## Screening of crystals that contain bromine for a given minimum direct gap

This section searches 12 crystals that contain bromine for a minimum direct gap of 1.95 eV ± 0.20 eV. Calculations use HSE06@PBE in GPAW 26.7.0, one candidate at a time. The calculations use structures previously relaxed with PBEsol. The candidates and their known mean atomic mass:

| candidate | structure | mean atomic mass (u) |
|---|---|---|
| Ag2BrCl | Amm2 | 82.8 |
| Na2IBrO6 | Cm | 34.9 |
| KPbBr3 | cubic perovskite | 97.2 |
| NaLiB2Br8 | Amm2 | 57.6 |
| CsCdBr3 | cubic perovskite | 97.0 |
| RbTlBr4 | P2_1/c | 101.6 |
| RbInBrCl | P4mm | 78.9 |
| KBr | CsCl type | 59.5 |
| CsRbGa2BrCl5 | Imm2 | 61.5 |
| Cd3Br2Cl2F2 | Fmmm | 67.3 |
| Cs2Ge2I3Br3 | Cm | 103.1 |
| Cs2Pb2I3Br3 | Pmmm | 130.1 |

Earlier results for crystals that contain bromine show that those with a higher mean atomic mass mostly have a smaller minimum direct gap. This guides the choice of candidates.

For RbInBrCl, the first candidate, the calculation gives 3.68 eV. Too high. Next candidate with a higher mean atomic mass: Cs2Ge2I3Br3 (103.1 u), result 0.85 eV. Linear estimate from the last two results: mean atomic mass ≈ 93.7 u. Nearest remaining candidate: CsCdBr3 (97.0 u), result 2.32 eV. A straight line through the last two results puts the target at a mean atomic mass of about 98.5 u. Of the candidates left, KPbBr3 comes nearest, at 97.2 u, and it gives 1.97 eV. Search complete: this crystal meets 1.95 eV.